For Ga4Sb2AsP (Cm), we look for the biaxial strain in the (001) plane that gives a mean nearest-neighbour distance of 2.471 Å within 0.001 Å, using PBE calculations in VASP. We restrict the calculations to the settings -3, -2, -1 and 0 %, since the setup admits no others.

Starting at 0 %, we find 2.491 Å.

The current value is too high. Since stretching a crystal usually moves its atoms apart, the search moves to -2 %, which gives 2.471 Å. The result meets the target of 2.471 Å within the tolerance, so the search stops here.